### CdI2 (single layer): finding the biaxial strain in its plane that gives a chosen ionisation energy

For CdI2 (single layer) I wanted the biaxial strain in its plane at which the ionisation energy reaches 7.130 eV, within 0.010 eV. I searched for it with HSEsol calculations in VASP 6.6.1. The geometries were relaxed with PBEsol in a separate step before I ran these calculations. Runs can be done at 0, +1, +2 and +4 % and at no other setting.

I began with a run at +4 % and got 7.251 eV. My first run used a setting at one end of the available range, and its value was already too high. That left only the settings on one side, so I ran +2 % next, which gave 7.133 eV. Since this lies within the tolerance, no further runs were needed. The search took two runs in total.